### Tuning the density of Cu2AgSn (Amm2) by biaxial strain in the (100) plane

To find the biaxial strain in the (100) plane that brings the density of Cu2AgSn (Amm2) to 8.95 g/cm³ (within 0.01 g/cm³), a series of SevenNet-0 calculations was run in SevenNet 0.13.0. Runs are available only at -1, 0, +1 and +2 %.

At 0 %, the starting point, the result is 9.08 g/cm³. So far the value is too high, and stretching a crystal usually lowers its density. On that basis +2 % is next. Outcome: 8.95 g/cm³. Since this is within tolerance, the search ends after two runs.